## Screening crystals of two elements for a target mean nearest-neighbour distance

Among 9 crystals of two elements, I look for one whose mean nearest-neighbour distance is 2.58 Å within 0.03 Å. Each candidate gets its own rSCAN calculation in VASP 6.6.1.

The mean atomic mass of all candidates is known beforehand. It is given in the following table.

\begin{tabular}{lrr}
\hline
candidate & structure & mean atomic mass (u) \\
\hline
MgSe & wurtzite & 51.64 \\
VMo & CsCl type & 73.45 \\
VN & rock salt & 32.47 \\
SnSe2 & Pbcn & 92.22 \\
IrMo & R-3m & 144.09 \\
Nb3Sb & Pm-3n & 100.12 \\
Si7Ge & Pmm2 & 33.65 \\
HfTe2 & Pa-3 & 144.56 \\
AlO & I4/mmm & 21.49 \\
\hline
\end{tabular}

Among crystals of two elements, a higher mean atomic mass has mostly gone with a larger mean nearest-neighbour distance in earlier results, and this guides my choice.

1. For AlO, the first candidate, the mean nearest-neighbour distance comes out as 1.91 Å.
2. That is too low, so I take a crystal with a higher mean atomic mass next: Nb3Sb, whose mean atomic mass is 100.12 u. It gives 2.73 Å.
3. A straight line through the last two results puts the target at a mean atomic mass of about 85.74 u. Of the candidates left, SnSe2 comes nearest, with 92.22 u, and it gives 2.60 Å.

This is the crystal I was looking for, so the search ends here.